At what biaxial strain in the (0001) plane does the volume per atom of K2TeO3 (P-3) reach 19.7 Å³, within 0.1 Å³? Calculations with PET-OMat-S+D3(BJ) in UPET answer this question. The available runs are limited to -4.5, -3, -1.5 and 0 %.

Starting at 0 %, we obtain 20.1 Å³.

At this stage the value is too high. Because stretching a crystal usually gives it more volume, the search moves to -1.5 %. The result is 19.7 Å³. With this result the target is met within the tolerance. In total the search took two runs.